Finding the pressure that gives KTaSO2 (P4/mmm) its desired volume per atom

Calculations with PBE, performed in VASP, are used to locate the pressure at which KTaSO2 (P4/mmm) has a volume per atom of 14.47 Å³, within 0.09 Å³. Calculations are available only at the following settings: 0, 5, 10, 15 and 20 GPa.

The first run, at 10 GPa, gives 15.22 Å³.

It is well established that pressure lowers the volume per atom. As the current result was too high, the setting 20 GPa was the sensible next choice, and it returned 14.47 Å³.

The value is acceptably close to 14.47 Å³, and no further runs are required.